The target was a minimum direct gap of 6.94 eV for SrCa2F6 (I4/mmm), within 0.01 eV, reached by varying the biaxial strain in the (001) plane. The calculations used PBE in VASP. Runs were possible only at -2, -1, 0, +1 and +2 %.

A first calculation at -1 % returned 7.06 eV. The value was above the target. With a single run the direction was unknown, so a second run followed at +1 %, giving 6.94 eV. This was within the tolerance, and the search for 6.94 eV ended after two runs.